The c-axis product of resistivity and mean free path of Mg (hcp) as a function of biaxial strain in the (0001) plane

At which biaxial strain in the (0001) plane does Mg (hcp) have a c-axis product of resistivity and mean free path of 8.454 ×10⁻¹⁶ Ω m², within 0.050 ×10⁻¹⁶ Ω m²? Calculations with PBEsol in SIESTA provide the answer. We cannot choose the setting freely, because runs are possible only at -3, -1.5, 0, +1.5 and +3 %.

A first calculation at 0 % yields 8.561 ×10⁻¹⁶ Ω m².

This value lies above the target. One run alone does not tell us in which direction to go, so we try -1.5 % next and obtain 8.444 ×10⁻¹⁶ Ω m².

Since this lies within the tolerance, no further runs are needed. In total the search took two runs.

Interpolating between the calculated points gives about -1.37 % as the setting for exactly 8.454 ×10⁻¹⁶ Ω m².